# Volume per atom of InP (zinc blende) and the share of P replaced by As required for a given value

This entry determines, by calculations with GFN1-xTB in tblite 0.8.0, the share of P replaced by As that brings the volume per atom of InP (zinc blende) to 27.104 Å³ within 0.070 Å³. Runs can be performed only at 0, 25, 50, 75 and 100 %.

The initial run is made at 50 % and gives 27.254 Å³. Since the result is too high and its trend with the setting is not yet known, a further run follows at 0 %, with 26.671 Å³.

The target lies between the results at 0 % and 50 %, so the next run is at 25 %, between them. It gives 26.924 Å³. Settings 25 % and 50 %, which are neighbours, give results either side of 27.104 Å³, and neither lies within the tolerance, so no setting is found. The closest result is that of 50 %, namely 27.254 Å³. A straight-line estimate puts the target at about 39 %.